Finding a crystal of chosen density among crystals that contain vanadium

Among 13 crystals that contain vanadium, the task is to find a crystal whose density is 8.436 g/cm³ to within 0.300 g/cm³. The density is calculated with PBEsol, in GPAW, candidate by candidate. Each candidate's mean atomic mass is known in advance:

| candidate | mean atomic mass (u) |
|---|---|
| V2GeC (R3m) | 46.63 |
| TiTa2VC4 (C2/m) | 63.59 |
| VMoN2 (Pnnm) | 43.73 |
| Ti3VO8 (Immm) | 26.88 |
| V3Se4 (C2/m) | 66.96 |
| VWN2 (Amm2) | 65.70 |
| VAlMo (I4mm) | 57.96 |
| TaV (R-3m) | 115.95 |
| VCoSi (P-62m) | 45.99 |
| TaVSi2Ge2 (Cm) | 72.22 |
| VW2MoSi8 (Cmmm) | 61.60 |
| VS2 (rutile) | 38.35 |
| MgV3Cu3Pd (P4mm) | 59.27 |

Among crystals that contain vanadium, a higher mean atomic mass has mostly gone with a higher density in earlier results. The choice follows this.

Candidate one is TaV: 12.002 g/cm³.

That is too high. The next candidate has a lower mean atomic mass: TaVSi2Ge2 (72.22 u), which gives 8.338 g/cm³.

The result is close enough to the target, and the search among crystals stops here.